Finding the share of Ba replaced by Sr that gives BaSnO3 (cubic perovskite) a target density

Which share of Ba replaced by Sr gives BaSnO3 (cubic perovskite) a density of 7.13 g/cm³, within 0.04 g/cm³? We address this with PBEsol calculations in VASP. Calculations are available only at 0, 25, 75 and 100 %.

The initial setting is 100 %. It yields 6.29 g/cm³. Starting from the end of the range gives a value that falls short of the target. All remaining settings lie on one side. The next choice is 75 %, giving 6.52 g/cm³. A linear estimate places the target near 9 %. The closest available setting is 0 %. The run gives 7.14 g/cm³. With this result inside the tolerance, the search stops.